Calculations with PBE in Quantum ESPRESSO determine which share of Ga replaced by Al brings the band gap of ScGaO3 (R32) to 4.393 eV, within 0.020 eV. The structures used here come from a prior relaxation with PBEsol. Runs are possible only at the following settings: 0, 25, 50, 75 and 100 %.

The search starts at 0 %, which gives 3.960 eV.

Because the starting setting lies at the edge of the range and its result is too low, the remaining settings all lie on one side. Of these, 50 % is run next and yields 4.315 eV.

The previous step went the right way but fell short. At 75 %, further along, the result is 4.398 eV.

Result 4.398 eV at 75 % satisfies the target. The search ends after three runs.

Interpolated between the calculated points, exactly 4.393 eV lies at about 73.5 %.